The search concerns 12 crystals that contain copper, of which one with a minimum direct gap of 0.99 eV (within 0.06 eV) is wanted. Each minimum direct gap is calculated separately with PBE+U in GPAW. The crystal structures had been relaxed beforehand with PBEsol.

Known values of the mean atomic mass are given for all candidates in the following table.

```json
[
  {"candidate": "ScGa3Cu4O8", "structure": "P-3m1", "mean atomic mass (u)": 40},
  {"candidate": "CuBiO2", "structure": "Pnma", "mean atomic mass (u)": 76},
  {"candidate": "Cu4SO", "structure": "P-43m", "mean atomic mass (u)": 50},
  {"candidate": "GaInCu2O4", "structure": "P2/m", "mean atomic mass (u)": 47},
  {"candidate": "InCuW2O8", "structure": "P2", "mean atomic mass (u)": 56},
  {"candidate": "AlInCu2O4", "structure": "P2/m", "mean atomic mass (u)": 42},
  {"candidate": "GaCuO2", "structure": "P6_3/mmc", "mean atomic mass (u)": 41},
  {"candidate": "GaCuW2O8", "structure": "P2", "mean atomic mass (u)": 52},
  {"candidate": "Cu2PtWO6", "structure": "R-3", "mean atomic mass (u)": 60},
  {"candidate": "AlCuW2O8", "structure": "P2", "mean atomic mass (u)": 49},
  {"candidate": "CuBiTe2", "structure": "Pnma", "mean atomic mass (u)": 132},
  {"candidate": "ScAlCu2O4", "structure": "P-3m1", "mean atomic mass (u)": 33}
]
```

For crystals that contain copper, a higher mean atomic mass has mostly been found together with a smaller minimum direct gap. The next candidate is chosen on this basis. GaCuO2 is calculated first and yields 2.37 eV. As the value is too high, CuBiO2 is calculated next, its mean atomic mass being higher at 76 u. The result is 1.01 eV. The target value of 0.99 eV is reached with this crystal, after two runs in total.